Task: find the pressure at which the density of TiVSi (R3m) reaches 4.78 g/cm³, within 0.02 g/cm³. Calculations with PBEsol in GPAW. Runs are available only at 0, 3, 6 and 12 GPa.

Initial setting 0 GPa, result 4.59 g/cm³. The result is too low, and pressure raises the density. That points to 6 GPa, which was run next and gives 4.78 g/cm³. The result is close enough to 4.78 g/cm³. Search ends.